Calculations with PBEsol in VASP are used to track down the pressure at which the c-axis Drude plasma energy of Ti (hcp) comes to 4.232 eV, allowing a margin of 0.020 eV. Because runs can only be performed at 0, 3, 6, 9 and 12 GPa, the question comes down to choosing among these settings.

Starting at 0 GPa, the calculation returns 4.027 eV. Since the opening run was already at an extreme setting and fell short, the search could only move in one direction from there. It turned next to 6 GPa, which yields 4.220 eV. The result sits close enough to the target to count as a hit, and the search finishes after two runs.